### Finding the biaxial strain in the (001) plane that gives CdHgTeS (Pmm2) a chosen density

Our aim is a density of 6.490 g/cm³ for CdHgTeS (Pmm2), within 0.007 g/cm³, by choosing the biaxial strain in the (001) plane. We find the right setting through PBE+D4 calculations done with CP2K. The settings open to us are limited to -1, 0, +1 and +2 %, so only these can be considered.

We start with 0 % and obtain 6.476 g/cm³.

We know that stretching a crystal usually lowers its density. With the current value too low, this points to −1 % as the next setting, and the run there gives 6.510 g/cm³. Between −1 % and 0 % there is no further setting to try, and the target of 6.490 g/cm³ sits between their results without either one being close enough. We therefore report 0 %, whose result of 6.476 g/cm³ is the closer one. If the value changed linearly between the two, the target would be reached at about −0.4 %.